Target lattice parameter c of CoNiSiGe (Pmmm) and the corresponding pressure

A lattice parameter c of 3.957 Å, within 0.004 Å, was sought for CoNiSiGe (Pmmm) by varying the pressure. All runs were performed with PBEsol in VASP. Results can be obtained at 0, 3, 6, 9 and 12 GPa, and at no other settings.

The first run, at 0 GPa, gave 4.035 Å. Because pressure usually shortens the lattice parameters, a value that is too high indicates on which side the next setting should lie. Accordingly, 6 GPa was tried, with a result of 3.994 Å. A linear estimate from the last two runs places the target near 11.4 GPa. The run was made at 12 GPa, the closest setting available, and gave 3.957 Å. This result is within the tolerance, so the search was concluded.